Target: a maximum zone-centre phonon frequency without LO shift of 396 cm⁻¹ within 2 cm⁻¹, among 8 crystals that contain silicon. Each candidate is calculated in turn with PET-OMat-S in UPET.

Below are the mean nearest-neighbour distances of all candidates, as calculated earlier.

| candidate | mean nearest-neighbour distance (Å) |
|---|---|
| ZrTiVSi6 (P2) | 2.540 |
| TaNbSi4 (F222) | 2.566 |
| MoSiGe (Pmn2_1) | 2.560 |
| SiSn2 (P3m1) | 2.666 |
| Al4SiGeS10 (Pmn2_1) | 2.225 |
| HfTiTa2Si4 (Pmmm) | 2.609 |
| Pd2PtWSi4 (Pm) | 2.493 |
| SiGe3 (P2/m) | 2.432 |

For crystals that contain silicon, earlier results link a larger mean nearest-neighbour distance mostly to a lower maximum zone-centre phonon frequency without LO shift. The choice of candidates follows this.

First candidate: SiSn2, 320 cm⁻¹. Below the target, so a smaller mean nearest-neighbour distance is tried next. ZrTiVSi6, at 2.540 Å, gives 395 cm⁻¹. The search ends with ZrTiVSi6 at 395 cm⁻¹, meeting 396 cm⁻¹ after two runs.